**An electron affinity to order: picking from films with (001) faces**

The goal is a crystal with an electron affinity of 1.913 eV, within 0.100 eV, from a pool of 9 films with (001) faces. Calculations with PBE, run in GPAW, check the candidates one by one.

From earlier calculations, the band gap of each candidate is already known:

| candidate | crystal structure | film | band gap (eV) |
|---|---|---|---|
| Mg2ZnSnO4(001) | – | 9 Å, Sn at the surface | 1.9 |
| TlI(001) | rock salt | 3.6 Å | 2.7 |
| CsGaS2(001) | C2/c | 16.6 Å | 2.7 |
| ZrTiO4(001) | P2_12_12 | 11.4 Å | 2.5 |
| CaSnO3(001) | Pnma | 5.6 Å | 1.8 |
| NaVO3(001) | C2/c | 8.4 Å | 2.9 |
| KI(001) | rock salt | 18.0 Å | 3.8 |
| Ag2SO4(001) | Fddd | 12.3 Å | 1.4 |
| TiWO4(001) | P2/c | 9.8 Å | 0.5 |

The search is guided by earlier results for films with (001) faces, in which a larger band gap usually came with a smaller electron affinity.

1. We begin with Mg2ZnSnO4(001). Its electron affinity comes out as 2.711 eV.
2. The value is above the target, so the next choice is TlI(001), with a larger band gap of 2.7 eV, and it gives 2.343 eV.
3. A straight line through the last two results puts the target at a band gap of about 3.6 eV. Of the crystals left, KI(001) comes nearest, at 3.8 eV, and gives 1.888 eV.

That matches the target of 1.913 eV within the tolerance, so the search ends with this crystal.